Among 13 crystals that contain arsenic, we look for a minimum direct gap of 2.65 eV, within 0.06 eV, by computing one candidate at a time with B3LYP in VASP 6.6.1. We relax all crystal structures with PBEsol before these calculations.

For every candidate, the mean atomic mass is already known and appears in the table below.

<table>
<tr><th>candidate</th><th>structure</th><th>mean atomic mass (u)</th></tr>
<tr><td>AlInAsP</td><td>Pmn2_1</td><td>62</td></tr>
<tr><td>K3Cu3As2</td><td>R-3m</td><td>57</td></tr>
<tr><td>AlBAs2</td><td>R3m</td><td>47</td></tr>
<tr><td>Mg3As2</td><td>P-3m1</td><td>45</td></tr>
<tr><td>AlInAs2</td><td>R3m</td><td>73</td></tr>
<tr><td>Al3InAs4</td><td>R3m</td><td>62</td></tr>
<tr><td>CaCd2As2</td><td>P-3m1</td><td>83</td></tr>
<tr><td>AlGaIn2As4</td><td>R3m</td><td>78</td></tr>
<tr><td>Ga2AsP</td><td>P-4m2</td><td>61</td></tr>
<tr><td>AlIn2As3</td><td>P3m1</td><td>80</td></tr>
<tr><td>Ga3SbAs2</td><td>I-4m2</td><td>80</td></tr>
<tr><td>Al2SbAs</td><td>P-4m2</td><td>63</td></tr>
<tr><td>Al3SbAs2</td><td>I-4m2</td><td>59</td></tr>
</table>

The choice of candidates follows a trend seen in earlier results for crystals that contain arsenic. In these, a higher mean atomic mass usually comes with a smaller minimum direct gap.

The search begins with Al3SbAs2, which yields 2.45 eV.

A lower mean atomic mass should raise the result, so we calculate K3Cu3As2, with 57 u, and find 2.64 eV.

This crystal is therefore the one we look for, and the search ends.